The question to be answered is which of 17 crystals that contain nitrogen has a mean nearest-neighbour distance of 2.25 Å, within 0.01 Å. The mean nearest-neighbour distance is calculated for one candidate at a time with PET-OMAD-S in UPET 0.3.1.

For all candidates, the mean atomic mass is known in advance. The values are as follows.

| candidate | structure | mean atomic mass (u) |
|---|---|---|
| ZrTaNb2N4 | R-3m | 64 |
| SiGe2PbN4 | I-4 | 55 |
| Al3As2N | Cmc2_1 | 41 |
| MgHfN2 | I-42d | 58 |
| Sc2Al2GaN5 | R3m | 28 |
| Hf3Ti2N5 | R-3m | 70 |
| CsRbHf2Cu2N4 | I-42m | 76 |
| Zr3HfC3N | R3m | 63 |
| ZrSiGe2N4 | I-4 | 40 |
| TaNb5N6 | P-62m | 61 |
| Ti2Nb2CN3 | Pmmm | 42 |
| AlIn6N7 | I-4m2 | 58 |
| In2PN | P-4m2 | 69 |
| ZrGeN2 | P-6m2 | 48 |
| ZrHfN2 | P-6m2 | 74 |
| Hf5N4 | R-3m | 105 |
| YAl2InN4 | P2/m | 39 |

Among crystals that contain nitrogen, a higher mean atomic mass has mostly been found to go with a larger mean nearest-neighbour distance. The choice of candidates is guided accordingly.

A first calculation is made for TaNb5N6, giving 2.19 Å.

Since the result falls short of the target, the next candidate should have a higher mean atomic mass. Hf3Ti2N5 is chosen (70 u), and 2.18 Å is obtained.

For Hf3Ti2N5, the value departs from the target instead of approaching it, which shows that the mean atomic mass is not the only factor. The search goes on. As the result is too low, CsRbHf2Cu2N4 is taken next, its mean atomic mass of 76 u being higher. The calculation gives 2.27 Å.

Drawing a straight line through the two most recent results places the target near a mean atomic mass of 75 u. The candidate closest to this is ZrHfN2 (74 u), which yields 2.25 Å.

This crystal meets the target within the tolerance, and no further candidates are examined after four runs.